Goal: find, among 16 crystals of the WC type, a crystal whose density is 8.312 g/cm³ within 0.400 g/cm³. Calculations use PBE in the unnamed plane-wave code, one candidate at a time.

The mean atomic mass of each candidate is already known and is listed below.

| candidate | mean atomic mass (u) |
|---|---|
| HgH | 101 |
| TaN | 97 |
| CaO | 28 |
| BaS | 85 |
| VCd | 82 |
| RbTi | 67 |
| YN | 51 |
| CaBi | 125 |
| MgS | 28 |
| MgSe | 52 |
| MgO | 20 |
| CsEu | 142 |
| CuP | 47 |
| BaHf | 158 |
| OsCl | 113 |
| HfC | 95 |

Within crystals of the WC type, earlier results mostly pair a higher mean atomic mass with a higher density. The selection follows this. The search starts with YN, whose density comes out at 5.743 g/cm³. Too low. Next is VCd, which has a higher mean atomic mass (82 u), giving 7.885 g/cm³. The linear estimate from the last two results is a mean atomic mass of about 88 u. Of the crystals left, BaS, at 85 u, is nearest, and it gives 4.284 g/cm³. Moving on, since the result for BaS went away from the target and does not fit the tendency. The mean atomic mass does not settle everything. With the value too low, CaBi comes next for its higher mean atomic mass of 125 u, and it gives 6.181 g/cm³. The result lies below the target, so the search moves to a higher mean atomic mass. CsEu, at 142 u, gives 3.422 g/cm³. So the rule of thumb fails for CsEu, whose result moved away from the target. Other factors besides mean atomic mass are at work, and the search continues. With the value too low, BaHf comes next for its higher mean atomic mass of 158 u, and it gives 8.380 g/cm³. This is the crystal we were looking for, so the search stops here.